## Selection by shear modulus within crystals of space group Fm-3m

Among 8 crystals of space group Fm-3m, a crystal is sought whose shear modulus lies within 3 GPa of 22 GPa. The shear modulus is obtained candidate by candidate from EAM calculations in LAMMPS.

Earlier calculations provide the mean nearest-neighbour distance for every candidate, as set out in the following table.

| candidate | mean nearest-neighbour distance (Å) |
|---|---|
| Fe7Cu | 2.5654 |
| Mg7Zr | 3.1404 |
| AgMo3 | 2.7696 |
| NiW3 | 2.6969 |
| AlAg7 | 2.8838 |
| Ta3Fe | 2.7365 |
| FeW3 | 2.6838 |
| Ta3Mo | 2.8209 |

The choice among the candidates draws on earlier results for crystals of space group Fm-3m, in which those with a larger mean nearest-neighbour distance mostly have a lower shear modulus. The first candidate is Ta3Mo, whose shear modulus comes out as 77 GPa. As the value is too high, the search moved to a larger mean nearest-neighbour distance, taking Mg7Zr (3.1404 Å). The outcome was 23 GPa. This crystal meets the requirement, and the search is accordingly closed.